# Matching a required band gap within crystals that contain tin

The aim is to find which of 13 crystals that contain tin has a band gap of 2.42 eV, to within 0.10 eV. The band gap is calculated for one candidate at a time with WC in ABINIT 10.8.3. All structures used here had previously been relaxed with r2SCAN.

For each candidate, the mean atomic mass is known in advance:

```
candidate    structure  mean atomic mass (u)
Si5Sn3            Amm2                 62.07
HfSnO4          P4/mmm                 60.20
Sr2SnPbO6        Fm-3m                 59.71
ZnSnN2          Pmn2_1                 53.03
ZnSnN2          Pna2_1                 53.03
SnC        zinc blende                 65.36
K2SnCl6          Fm-3m                 45.51
Si3SnO8           C2/m                 27.58
Si3Ge4Sn          Amm2                 61.69
Sr3HfSnO7         I4mm                 56.00
Sr2TiSnO6        Fm-3m                 43.78
GeSn2C           P-4m2                 80.52
TaSnS2        P6_3/mmc                 90.94
```

Among crystals that contain tin, a higher mean atomic mass has mostly gone with a smaller band gap in earlier results. The search uses this to pick the next candidate. The search starts with Si3Ge4Sn, which gives 0.00 eV. This is too low, so a crystal with a lower mean atomic mass is tried next: Si3SnO8, whose mean atomic mass is 27.58 u. It gives 3.39 eV. The last two results, joined by a straight line, reach the target at a mean atomic mass of approximately 37.34 u. The next candidate is therefore Sr2TiSnO6 (43.78 u), giving 3.15 eV. This is too high, so a crystal with a higher mean atomic mass is tried next: ZnSnN2 (Pmn2_1), whose mean atomic mass is 53.03 u. It gives 0.00 eV. On a linear estimate, the target corresponds to a mean atomic mass near 45.92 u. Among the remaining crystals K2SnCl6 is closest, at 45.51 u, and its result is 2.38 eV. This is the crystal that matches 2.42 eV, so the search finishes here.